At which pressure does the lattice parameter c of Si3Ge2 (Cm) reach 9.63 Å, within 0.01 Å? This is answered by calculations with PBE in GPAW. Calculations are available only at the following settings: 0, 1, 2 and 3 GPa.

Run 1 is made at 0 GPa. It gives 9.67 Å. The value so far is too high. Since pressure usually shortens the lattice parameters, the next run moves to 1 GPa, which gives 9.63 Å. This value satisfies the tolerance, so the protocol stops at this point.